A search over pressure for a target mean nearest-neighbour distance of B2SbP (P-4m2)

We want to find the pressure at which the mean nearest-neighbour distance of B2SbP (P-4m2) reaches 2.027 Å, within 0.002 Å. To answer this, we run calculations with LDA in GPAW 26.7.0. We can only run the calculations at 0, 2, 4, 6 and 8 GPa.

The search starts at 2 GPa, where the result is 2.038 Å.

So far the result is too high. We know that pressure usually brings the atoms closer together. This points to 4 GPa, which yields 2.028 Å. Since the value is within the tolerance, the search ends.